This search targets an in-plane stress of -5.641 GPa, within 0.500 GPa, for HfIn2GeO7 (Cm). The variable is the biaxial strain in the (001) plane, and PBE calculations in SIESTA 5.4.2 supply each value. Runs are available at -3, -1.5, +1.5 and +3 % and at no other settings.

The search starts at -1.5 %, where the result is -2.823 GPa.

The value so far is too high. Since more stretching needs more tensile stress, the search moves to -3 %, which gives -5.668 GPa. With this result inside the tolerance, the search concludes.